Among crystals of space group Amm2, one with the right mean nearest-neighbour distance

The goal is a crystal with a mean nearest-neighbour distance of 2.562 Å, within 0.020 Å, from a pool of 11 crystals of space group Amm2. Calculations with revTPSS, run in VASP 6.6.1, check the candidates one by one. The mean atomic mass of every candidate is already known and listed below.

| candidate | mean atomic mass (u) |
|---|---|
| KTiSn2O6 | 42.0 |
| KScZr2O6 | 36.2 |
| Al4AsP3 | 34.5 |
| KScSn2O6 | 41.7 |
| B4AsP3 | 26.4 |
| B4SbP3 | 32.2 |
| Ag5AuSn2 | 121.7 |
| B4BiP3 | 43.1 |
| In4AsP3 | 78.4 |
| TiPbSO2 | 63.8 |
| BaZr2PbO6 | 62.3 |

Earlier results for crystals of space group Amm2 show that those with a higher mean atomic mass mostly have a larger mean nearest-neighbour distance. This guides the choice of the next candidate. We begin with KTiSn2O6. Its mean nearest-neighbour distance comes out as 2.025 Å. The result is too low. Aiming higher, we pick a candidate with a higher mean atomic mass, namely In4AsP3 with 78.4 u, and obtain 2.574 Å. That matches the target of 2.562 Å within the tolerance, so the search ends with this crystal.